The aim of this series of runs is to find the pressure at which the volume per atom of CuAgPdSn (R3m) reaches 15.960 Å³, within 0.060 Å³. Each run is an r2SCAN calculation in the unnamed plane-wave code. Calculations in this data set can be run only at 0, 3, 6, 9 and 12 GPa, and no intermediate settings are available.

A first calculation at 0 GPa returns 16.306 Å³. The value so far was too high, and since pressure lowers the volume per atom, the search moved to 3 GPa, which gave 15.930 Å³. With this the search was complete, since the result is within the tolerance.